We want the strain along [100] under uniaxial stress that brings the transverse strain of CuO (P4_2/mmc) to -0.236 %, allowing 0.050 % either way. Calculations with PET-OMat-S in UPET settle this. Calculations are only available at the following settings: -2, -1, +1 and +2 %.

The first run, at +2 %, gives -0.481 %. The value so far is too low. Since a crystal that is stretched in one direction usually shrinks across it, the next setting to try is -1 %, which gave 0.245 %.

Following a straight line through the last two runs, the target falls at about +1.0 %. So the next run is at +1 %, the nearest available setting, giving -0.245 %. This meets the target of -0.236 % within the tolerance, so no further runs are needed.